Among 9 crystals that contain fluorine, a crystal with a minimum direct gap within 0.10 eV of 1.17 eV is sought. Each candidate is calculated in turn with r2SCAN, using GPAW. Structural relaxation was done separately, with rev-vdW-DF2, before these calculations. The following table lists the mean atomic mass of each candidate, which is already available.

| candidate | mean atomic mass (u) |
|---|---|
| AuBiNF (P3m1) | 109.74 |
| Sn2PF (Pmn2_1) | 71.85 |
| SrSnF4 (P4/nmm) | 47.05 |
| Sn2AsF (Pmn2_1) | 82.83 |
| Sn2OF2 (C2/m) | 58.28 |
| SnPbF4 (P4/nmm) | 66.98 |
| BaSnF4 (P4/nmm) | 55.34 |
| CuBiNF (P3m1) | 76.38 |
| GeF2 (P2_12_12_1) | 36.88 |

The choice is guided by earlier results for crystals that contain fluorine, in which a higher mean atomic mass mostly coincides with a smaller minimum direct gap. For the first candidate, GeF2, the minimum direct gap comes out as 4.80 eV. Above the target, the search moves to a higher mean atomic mass and takes Sn2AsF (82.83 u). This gives 0.94 eV. Joining the last two results by a straight line gives about 80.09 u as the mean atomic mass for the target. CuBiNF, with 76.38 u, is nearest among those left and gives 0.83 eV. Against the rule of thumb, the value for CuBiNF departs from the target. The mean atomic mass is therefore only a partial guide, and the search continues. Being below the target, this calls for a lower mean atomic mass. Sn2PF, at 71.85 u, gives 1.14 eV. Sn2PF meets the target with 1.14 eV, after four runs.